Volume per atom of Ga3InSe4 (P3m1) as a function of strain along [11-20] under uniaxial stress

At which strain along [11-20] under uniaxial stress does the volume per atom of Ga3InSe4 (P3m1) equal 26.135 Å³, within 0.030 Å³? The question is answered by revPBE+D3(BJ) calculations in SIESTA 5.4.2. Calculations can be carried out only at the following settings: -2.4, -1.2, 0, +1.2 and +2.4 %.

Starting at +1.2 %, the calculation gives 26.003 Å³. At this stage the result was too low. It is known that stretching a crystal usually gives it more volume. Accordingly, the search moved to +2.4 %, where the calculated value was 26.137 Å³. This satisfies the tolerance. In total the search comprised two runs. Interpolation between the runs places exactly 26.135 Å³ at about +2.38 %.